We looked among 11 crystals of three elements for one whose transverse speed of sound came to 3.26 km/s, within 0.07 km/s, calculating one candidate after another with PET-OMAD-S in UPET 0.3.1.

Previous calculations supplied the starting point, namely the volume per atom of each candidate, listed here.

```
candidate         volume per atom (Å³)
Sc3InN4 (Cmmm)                    11.5
InAu2Sn (P-3m1)                   22.1
TaInO4 (P2/c)                     12.1
AlRu2Ge (P4/mmm)                  13.2
Ga3AsN2 (I-4m2)                   14.5
ZrGeC2 (P3m1)                     14.1
CsRb3H4 (Pm-3m)                   27.5
TaW2Si3 (Cm)                      14.7
CdPb3S4 (R-3m)                    24.1
Ba4I7Cl (Pm)                      39.0
AlIn2Ni3 (P-3m1)                  13.9
```

Among crystals of three elements, a larger volume per atom had mostly gone together with a lower transverse speed of sound in earlier results. The search made use of this.

The search began with TaW2Si3, which gave 3.15 km/s. The result fell short, so a crystal with a smaller volume per atom came next. AlIn2Ni3, at 13.9 Å³, gave 2.12 km/s. AlIn2Ni3 went against the rule of thumb and moved the result away from the target. Other factors besides the volume per atom were at work, and the search continued. Since the value was below the target, Sc3InN4 was tried next, with a smaller volume per atom of 11.5 Å³. The result was 4.80 km/s. Fitting a straight line to the two latest results gave a volume per atom of about 12.9 Å³. The nearest remaining candidate, AlRu2Ge with 13.2 Å³, yielded 3.23 km/s. With that result, the search had found its crystal after four runs.